## Picking a crystal from crystals of space group P2_1/c to match a set effective electron mass

Problem: which of 9 crystals of space group P2_1/c has an effective electron mass of 1.23 mₑ, within 0.03 mₑ? I calculate the effective electron mass with rev-vdW-DF2 in Quantum ESPRESSO, one candidate at a time.

Earlier calculations give the minimum direct gap of each candidate, as listed below.

```
candidate,minimum direct gap (eV)
SnBr4,2.2
Ge5O6,2.2
Sn5O6,1.9
AuCl3,1.1
As2S3,1.9
AuBr3,0.7
P2S3,2.1
GeBr4,2.7
SiS2,3.0
```

Among crystals of space group P2_1/c, a larger minimum direct gap has mostly gone with a smaller effective electron mass in earlier results, and this guides my choice. I start with AuCl3, whose effective electron mass comes out as 1.77 mₑ. To bring the value down I need a larger minimum direct gap, so I calculate P2S3 (2.1 eV) and find 1.21 mₑ. With this I have found the crystal for the target of 1.23 mₑ after two runs.